Search for a prescribed maximum zone-centre phonon frequency without LO shift among crystals that contain sulfur

Among 10 crystals that contain sulfur, we seek one with a maximum zone-centre phonon frequency without LO shift of 284 cm⁻¹ ± 6 cm⁻¹, computing candidates in turn with PET-MAD-S 1.6+D3(BJ) using UPET 0.3.1. Each candidate's mean nearest-neighbour distance, taken from earlier calculations, is listed in the table.

| candidate | mean nearest-neighbour distance (Å) |
|---|---|
| GaAgTeS (R3m) | 2.39 |
| InS (P6_3/mmc) | 2.52 |
| WMo3Se2S6 (Pmm2) | 2.42 |
| Hf4TeSe6S (Pm) | 2.65 |
| GaCd2CuS4 (I-42m) | 2.35 |
| In3TeSeS (Cm) | 2.62 |
| Hf3TiSe4S4 (P3m1) | 2.55 |
| MoSnS4 (I-4) | 2.28 |
| Bi3SbS6 (R3m) | 2.75 |
| ZnHg3SeS3 (Pm) | 2.45 |

Guided by earlier results, in which crystals that contain sulfur with a larger mean nearest-neighbour distance mostly show a lower maximum zone-centre phonon frequency without LO shift, the search proceeds accordingly. In3TeSeS is tried first, with a maximum zone-centre phonon frequency without LO shift of 297 cm⁻¹. The value is too high. Hf4TeSe6S, with a larger mean nearest-neighbour distance (2.65 Å), gives 287 cm⁻¹. This crystal fulfils the requirement, and the search is complete after two runs.